This part looks for the thickness of a film with (10-10) faces that gives MgAl (R-3m) a mean nearest-neighbour distance of 2.8580 Å, within 0.0006 Å. All runs use MACE-MPA-0 in MACE. We can only run the calculation at 3.5, 4.4, 5.3 and 6.1 Å.

The first run, at 4.4 Å, gives 2.8563 Å.
That is too low, and one run does not tell us which way to go, so we try a second run at 6.1 Å. It gives 2.8420 Å.
The direction was wrong. A run on the other side at 3.5 Å gives 2.8577 Å.
That falls within the tolerance, which finishes the search after three runs.